To find the biaxial strain in the (0001) plane that gives GeTe (R3m) a volume per atom of 29.044 Å³ (within 0.040 Å³), we ran a series of MACE-MPA-0 calculations in MACE 0.3.16. Only the settings -2, -1, 0, +1 and +2 % can be used here, so any value in between has to be judged from these runs.

The first run, at 0 %, gives 28.588 Å³. At this point the result is too low. It is known that stretching a crystal usually gives it more volume. Following that, the next run uses +2 %, and the value there is 29.055 Å³. That result is close enough to the target, and the search ends. Exactly 29.044 Å³ corresponds, by interpolation between the runs, to about +1.95 %.